This section determines the biaxial strain in the (0001) plane at which the volume per atom of Li2ZrWO6 (R3) reaches 10.612 Å³, within 0.010 Å³. The answer is obtained from PBEsol calculations in Quantum ESPRESSO. The available runs are restricted to the settings -1.5, -1, -0.5 and 0 %.

At −1 %, the first run yields 10.542 Å³. As the current value is too low and stretching a crystal usually gives it more volume, the search moves to −0.5 %. The result there is 10.613 Å³. The value is within the tolerance of the target, so the search stops here, after two runs in total.